The following question is considered: at which pressure is a lattice parameter c of 7.15 Å obtained for Zr2Hf2SeS7 (Cm), within 0.01 Å? It is answered by calculations with r2SCAN in VASP 6.6.1. The settings open to calculation are restricted to 0, 2, 4 and 8 GPa.

A first calculation is made at 0 GPa, giving 7.32 Å.

The value obtained so far is too high. Since pressure usually shortens the lattice parameters, the next run is made at 4 GPa, which gives 7.15 Å.

The tolerance is thereby met, and no further runs are needed.